Take MnFe2Co2 (Fmmm). We change its biaxial strain in the (001) plane until the maximum atomic spin moment is 2.326 μB, within 0.006 μB. The calculations are PBEsol, done in SIESTA. All structures had already been relaxed with PBE. The values here were calculated on those structures. Nothing between the listed points is computed. The available settings are -3, -2, -1 and 0 %.

The first run is at 0 %. It gives 2.402 μB. With the extreme setting yielding an excessive value in the first run, the remaining candidates all lie on a single side. The subsequent calculation at −2 % returns 2.340 μB. The trend is right. We just need more of it, so we run at −3 %. That gives 2.308 μB. The target 2.326 μB is between two neighbouring settings, −3 % and −2 %. Each result is outside the tolerance. The closer of the two is −2 %, which gives 2.340 μB. If we connect the two results with a straight line, it reaches the target at about −2.4 %.